The question here is which of 9 crystals that contain vanadium has a formation energy of -0.2194 eV/atom, within 0.0200 eV/atom. The formation energy was calculated with r2SCAN in the unnamed plane-wave code, for one candidate at a time. Earlier calculations give the volume per atom of every candidate. These values are collected in the table below.

\begin{tabular}{lrr}
\hline
candidate & structure & volume per atom (Å³) \\
\hline
V3W5 & Im-3m & 14.82 \\
VCoSi2 & P4/mmm & 11.47 \\
ZrVWC2 & R3m & 12.23 \\
VO2 & fluorite & 8.71 \\
Ta3Nb4VC8 & Cm & 11.30 \\
V3Pd2 & I4/mmm & 13.90 \\
V7Mn & I4/mmm & 12.79 \\
V5In & Cmmm & 14.48 \\
V2CoRuGe2 & Pmn2\_1 & 13.50 \\
\hline
\end{tabular}

For crystals that contain vanadium, earlier results indicate that the formation energy is mostly higher where the volume per atom is larger. The choice of candidates follows this trend.

The search begins with V3W5. Its formation energy is -0.0891 eV/atom.

The value lies above the target. A crystal with a smaller volume per atom is therefore next: V5In, whose volume per atom is 14.48 Å³. It gives 0.0188 eV/atom.

The rule of thumb fails for V5In, whose result lies further from the target. The volume per atom alone does not determine the outcome, so we proceed with further candidates. Since the result is too high, we moved to a smaller volume per atom and calculated V3Pd2 (13.90 Å³), obtaining -0.2260 eV/atom.

That matches the target of -0.2194 eV/atom, so this is the crystal sought, found after three runs.